The target is an electron affinity of 4.7 eV, within 0.1 eV, and the candidates are 8 films with (11-20) faces. Calculations with PBEsol in GPAW are run for one of them at a time. The geometry of each crystal comes from an earlier relaxation with PBE.

For each candidate the band gap is known from earlier calculations, and the values are as follows.

```
candidate          crystal structure    film  band gap (eV)
InBPN(11-20)                     R3m  10.2 Å           0.23
ZnCdHgSe3(11-20)                P3m1   4.3 Å           1.85
ZnCdTeSe(11-20)                 P3m1   8.7 Å           1.46
GaInN2(11-20)                    R3m  10.2 Å           0.63
HgZnTe2(11-20)                  P3m1   4.5 Å           2.02
ZnCdSe2(11-20)                  P3m1   4.2 Å           2.34
Cd2Hg2SeS3(11-20)               P3m1   4.3 Å           1.91
CdSnTe3(11-20)                   R3m   4.4 Å           1.07
```

For films with (11-20) faces, earlier results suggest that where the band gap is larger, the electron affinity is mostly smaller. That points us toward the next candidate.

1. The first candidate is ZnCdSe2(11-20), and its electron affinity comes out as 3.7 eV.
2. Too low. The next candidate, GaInN2(11-20), has a smaller band gap of 0.63 eV and gives 4.7 eV.

This crystal satisfies the requirement, and we can stop after two runs.